**Finding the biaxial strain in the (001) plane that gives Ga8SbAs6P (Pmm2) a chosen mean nearest-neighbour distance**

We want the biaxial strain in the (001) plane that brings the mean nearest-neighbour distance of Ga8SbAs6P (Pmm2) to 2.448 Å. A deviation of up to 0.002 Å is accepted. The runs use PET-OMAD-S, in UPET 0.3.1. The available settings are -2, -1, 0, +1 and +2 %. No others can be run.

We start at 0 %. The result is 2.437 Å. The result so far is too low. Physics gives a guide here: stretching a crystal usually moves its atoms apart. Following it, we choose +1 % and obtain 2.445 Å. The value moved towards the target but did not reach it. So we carry on to +2 %. It gives 2.453 Å. We stop here with no setting found. Between the neighbours +1 % and +2 %, the results straddle 2.448 Å. Neither is within the tolerance. +1 % is nearest, giving 2.445 Å. A straight line through both results hits the target at around +1.4 %.